Calculations in VASP 6.6.1 with optPBE-vdW are used here. They should find the biaxial strain in the (110) plane at which Mn2Al (I4/mmm) reaches an in-plane stress of -2.1 GPa, within 0.4 GPa. Each run must use one of the listed settings. These are -1, -0.5, +0.5 and +1 %.

At +1 %, the first run gives 3.8 GPa. We know that more stretching needs more tensile stress. The current value is too high. This points to -0.5 % as the next setting. The result is -2.1 GPa. This is within the tolerance. The search ends.